## Finding the biaxial strain in the (001) plane that gives Na3ClO (Pm-3m) the wanted in-plane stress

For Na3ClO (Pm-3m), we search for the biaxial strain in the (001) plane that gives an in-plane stress of 1.545 GPa, within 0.200 GPa. Each run uses r2SCAN in the unnamed code. We can run the calculations only at -2, -1, +1 and +2 %.

Our first run uses -1 % and returns -0.966 GPa.

The current value is too low. Physics tells us that more stretching needs more tensile stress. On that basis we pick +1 % next and get 0.865 GPa.

The linear estimate from the last two runs points to about +1.7 %, so we run the nearest setting, +2 %, and get 1.637 GPa.

That is close enough to the target of 1.545 GPa, and the search ends.